Here there are 12 crystals of space group P4/mmm, and the goal is the one whose density comes to 4.07 g/cm³, within 0.20 g/cm³. Each candidate is calculated separately with PET-MAD-S 1.6, using UPET 0.3.1. Here is the mean atomic mass for each candidate, known before we start:

| candidate | mean atomic mass (u) |
|---|---|
| CdSnTeSe | 109.42 |
| Cs2AuSbI6 | 134.59 |
| BaSrLi2Cl6 | 45.15 |
| SnPbTeS | 121.39 |
| LaH2F | 39.98 |
| Mg2AgAu | 88.36 |
| TiTaRu2 | 107.74 |
| MgZn3Bi2S | 95.78 |
| BaSrTi2O6 | 41.67 |
| Zn2SnPCl3 | 55.26 |
| CsGeI2Cl | 98.96 |
| TiNbSi2 | 49.24 |

Earlier results for crystals of space group P4/mmm show that a higher mean atomic mass mostly goes with a higher density, and we use that to pick the next candidate.

Our first pick is Mg2AgAu. It comes out at 8.32 g/cm³. The result is too high, so a crystal with a lower mean atomic mass comes next: LaH2F, with a mean atomic mass of 39.98 u. It gives 2.58 g/cm³. A straight line through the last two results puts the target at a mean atomic mass of about 52.54 u. Among the candidates left, Zn2SnPCl3 comes nearest with 55.26 u, and it gives 4.19 g/cm³. This is the one we wanted, and the search ends after three runs.